Target: a mean nearest-neighbour distance of 2.3784 Å for Ru2SnSeS2 (Pc), within 0.0004 Å. The setting to vary is the strain along [010] under uniaxial stress. All runs use PET-MAD-S 1.6 in UPET. The search is limited to 0, +1, +2 and +3 %. Runs cannot be made at any other setting.

A first calculation at +3 % gives 2.3873 Å. The value so far is too high. It is known that stretching a crystal usually moves its atoms apart. The next setting is therefore +2 %. It gives 2.3843 Å. A straight line through the last two runs reaches the target at about 0.0 %. The nearest available setting is 0 %. It gives 2.3785 Å. This lies within the tolerance. The search took three runs.